Matching a target electron affinity within a set of sheets that contain chlorine

In this example we have 8 sheets that contain chlorine and want to find one whose electron affinity is 4.265 eV, within 0.070 eV. The electron affinity is calculated for one candidate at a time, using LDA in Quantum ESPRESSO. For these calculations we started from crystal structures that had been relaxed with PBE+D3(BJ). We can draw on earlier calculations here, since they give the band gap of every candidate. The table that follows summarizes them.

| candidate | form | band gap (eV) |
|---|---|---|
| CdCl2 | 5 layers | 3.206 |
| AlClO | 3 layers | 5.514 |
| HfCdCl6 | single layer | 3.515 |
| ZrHfN2Cl2 | single layer | 2.060 |
| PdPtCl4 | 2 layers | 1.019 |
| ZrNCl | single layer | 1.880 |
| YScCl6 | single layer | 4.009 |
| CaMgCl4 | 2 layers | 5.016 |

We can let earlier results guide the search. Among sheets that contain chlorine, those with a larger band gap have mostly shown a smaller electron affinity. A first calculation for CdCl2 gives 4.881 eV. This is too high, so we next try a crystal with a larger band gap: YScCl6, whose band gap is 4.009 eV. It gives 4.387 eV. To bring the value down toward the target, we pick a crystal with a larger band gap, namely CaMgCl4 with 5.016 eV. It yields 3.236 eV. This is where the search finishes, and it finishes without finding the crystal we wanted. From what we have learned so far, and following the rule behind the search, its band gap ought to fall between 4.009 eV and 5.016 eV. None of the remaining candidates has a band gap in that interval, so no further runs are needed. For reference, the best result came from YScCl6, at 4.387 eV.